### Selecting from films that contain aluminium by band gap

The task is to find, among 15 films that contain aluminium, one whose band gap is 3.4 eV within 0.1 eV. Calculations use r2SCAN in the unnamed code, one crystal at a time. Candidates and their mean nearest-neighbour distance, known from earlier calculations:

```
candidate          crystal structure                     film  mean nearest-neighbour distance (Å)
Al2CuAgTe4(100)                I-42m                   15.2 Å                                 2.58
AlNi3Ge2(100)                      –   8 Å, Al at the surface                                 2.33
AlInSbAs(11-20)                 P3m1                   13.0 Å                                 2.54
TaNbAl6(010)                    C2/m                    5.7 Å                                 2.70
Al4GaSb5(11-20)                  R3m                    8.7 Å                                 2.65
K2NaAlF6(110)                  Fm-3m                    8.6 Å                                 2.02
AlBN2(11-20)                    P3m1                    5.7 Å                                 1.58
Al4Cu3(100)                     C2/m                    8.8 Å                                 2.56
AlNi(110)                          –  12 Å, Al at the surface                                 2.45
Al2InN3(11-20)                     –  10 Å, In at the surface                                 1.89
Al2CuRu(110)                  P4/mmm                    6.4 Å                                 2.55
Al4GaAsP4(11-20)                 R3m                    5.8 Å                                 2.35
Mg2Al21Ag5(11-20)                  –  10 Å, Mg at the surface                                 2.75
Al3InN4(11-20)                  P3m1                    8.0 Å                                 1.87
Al2S3(10-10)                    R-3c                    5.2 Å                                 2.19
```

The choice is guided by earlier results for films that contain aluminium: where the mean nearest-neighbour distance is larger, the band gap is mostly smaller.

The search starts with TaNbAl6(010), which gives 0.0 eV. Too low. Next comes K2NaAlF6(110), with a smaller mean nearest-neighbour distance of 2.02 Å, giving 6.3 eV. On a straight line through the last two points, the target lies near a mean nearest-neighbour distance of 2.33 Å. AlNi3Ge2(100) (2.33 Å) is nearest and yields 0.0 eV. The last two results, on a straight line, call for a mean nearest-neighbour distance near 2.16 Å. Al2S3(10-10) comes closest with 2.19 Å and gives 3.4 eV. This is the crystal the search was for, and no further candidate is checked.